This search looks for the biaxial strain in the (0001) plane that brings the minimum direct gap of Al2SbP (R3m) to 0.36 eV. A deviation of up to 0.01 eV is accepted. All runs use PBE in CP2K 2026.2. The set of possible settings was limited to -1.6, -0.8, 0, +0.8 and +1.6 %.

We begin at 0 %. The result is 0.33 eV. The value falls short of the target. A second run at +0.8 % is needed to find the direction. It yields 0.30 eV. The last two runs suggest, on a straight line, a setting of about -0.80 %. The closest available choice is -0.8 %, which gives 0.36 eV. The result falls within the tolerance. In total, the search took three runs.